The question here is which of 9 crystals of two elements has a minimum optical phonon frequency of 56.72 cm⁻¹, to within 2.00 cm⁻¹. I calculated the minimum optical phonon frequency of the candidates one after another with SevenNet-0, using SevenNet 0.13.0. The following table gives the previously calculated volume per atom for each candidate.

| candidate | structure | volume per atom (Å³) |
|---|---|---|
| Ge15C | Amm2 | 21.8 |
| La3Au4 | R-3 | 26.1 |
| In2Co3 | P-3m1 | 16.0 |
| TiNb7 | P2/m | 18.1 |
| PtSi | P2_13 | 15.1 |
| SiGe9 | R3m | 23.3 |
| Gd2O3 | P-3m1 | 14.5 |
| SiGe3 | P-4m2 | 22.7 |
| MoB2 | P6_3/mmc | 9.2 |

Among crystals of two elements, a larger volume per atom has in earlier calculations mostly gone together with a lower minimum optical phonon frequency, and I relied on this to choose the next candidate.

I started the search with SiGe9, whose minimum optical phonon frequency came out as 33.11 cm⁻¹. Since the result is below the target, the next candidate was In2Co3, with a smaller volume per atom of 16.0 Å³. This gave 85.11 cm⁻¹. Drawing a straight line through the two most recent points, I expect the target at a volume per atom of roughly 20.0 Å³. I therefore calculated Ge15C, whose volume per atom of 21.8 Å³ is the closest left, and obtained 46.33 cm⁻¹. That is too low. Moving to a smaller volume per atom, I calculated TiNb7, whose volume per atom is 18.1 Å³, and found 56.82 cm⁻¹. This crystal is therefore the one I was looking for.